We want the uniaxial stress of WMo2 (Fmmm) to come to -4.7 GPa, within 0.6 GPa, by changing the strain along [001] under uniaxial stress. Calculations with PET-OMat-S in UPET 0.3.1 show when it does. Only the settings -2, -1, +1 and +2 % are available for runs.

The first run, at +2 %, gives 5.9 GPa.
The current value is too high. Since more stretching needs more tensile stress, we choose +1 %, and the result is 3.0 GPa.
A straight line through the last two runs reaches the target at about -1.7 %. The nearest available setting is -2 %, which gives -6.2 GPa.
Between -2 % and +1 % the result crosses the target. At -1 %, inside that range, it is -3.1 GPa.
The target of -4.7 GPa lies between the results for -2 % and -1 %, yet both miss the tolerance. We therefore report -2 %, the closer one, with -6.2 GPa. Drawing a line between the two results, we would reach the target near -1.5 %.